## Search for a specified bulk modulus among crystals that contain iodine

Calculations with PBEsol in Quantum ESPRESSO are used to search 11 crystals that contain iodine for a bulk modulus of 51 GPa, within 1 GPa. One candidate is calculated at a time. The table below lists the mean nearest-neighbour distance of each candidate, as known from earlier calculations.

```
candidate	structure	mean nearest-neighbour distance (Å)
KGeI3	cubic perovskite	3.160
Cu2IBr	P-4m2	2.472
Na4I3Cl	Pm-3m	3.131
Na2ICl	P4/mmm	3.030
Cd2PI	R3m	2.590
SrIF	P4/nmm	2.785
RbSr2AsI2	P-6m2	3.316
SrI2	fluorite	3.420
Ca3AsI3	Pm-3m	3.070
Li4IBr3	Pm-3m	2.778
CsRb2I3	P-3m1	3.785
```

The selection relies on a trend seen in earlier results for crystals that contain iodine: those with a larger mean nearest-neighbour distance mostly have a lower bulk modulus. The initial candidate is Na4I3Cl, which gives 18 GPa. Since the result falls short of the target, the next candidate should have a smaller mean nearest-neighbour distance. This is Cd2PI (2.590 Å), which gives 28 GPa. With the result too low, a candidate with a smaller mean nearest-neighbour distance is selected, namely Cu2IBr at 2.472 Å. It yields 51 GPa. This is the crystal in question, and no further candidates are examined.